**Finding the biaxial strain in the (110) plane at which Ba2HfTiO6 (P4/mmm) reaches a wanted volume per atom**

For Ba2HfTiO6 (P4/mmm), we ask which biaxial strain in the (110) plane gives a volume per atom of 12.675 Å³, with a tolerance of 0.030 Å³, and answer it with PET-OMAD-S+D3(BJ) runs in UPET. Runs can be performed at -3, -2, -1 and 0 %, but not at any intermediate setting.

Our first run is at 0 % and gives 13.215 Å³. So far the value is too high. We know that stretching a crystal usually gives it more volume, so the search continues with -1 % and obtains 13.034 Å³.

Drawing a straight line through the latest two points puts the target near -3.0 %. At -3 %, the closest setting, the result is 12.678 Å³. The result falls within the tolerance, and no further runs are needed.